The task was to find which of 10 crystals of three elements had a density of 5.58 g/cm³, within 0.20 g/cm³. The density was calculated with r2SCAN in VASP for one candidate at a time.

The table below gives the mean atomic mass of every candidate, which was known before the search.

```
candidate,mean atomic mass (u)
In2CdTe4 (Ama2),121.8
CaSi2O5 (C2/c),22.0
Li2HN (R3m),7.2
HfSi3O8 (C2/m),32.6
YAl5N6 (C2/m),25.7
ScAlN2 (I-42d),25.0
In4TeS3 (Pm),85.4
Zr5AuSn3 (P6_3/mcm),112.1
NbWO4 (Pmn2_1),56.8
CdZnS2 (Pmmm),60.5
```

The choice was guided by earlier results for crystals of three elements, in which a higher mean atomic mass was mostly found together with a higher density.

First, ScAlN2 was calculated, giving a density of 3.36 g/cm³. This was too low, so a crystal with a higher mean atomic mass was chosen next: CdZnS2, whose mean atomic mass was 60.5 u. It gave 5.48 g/cm³. This crystal was therefore the one sought, found after two runs.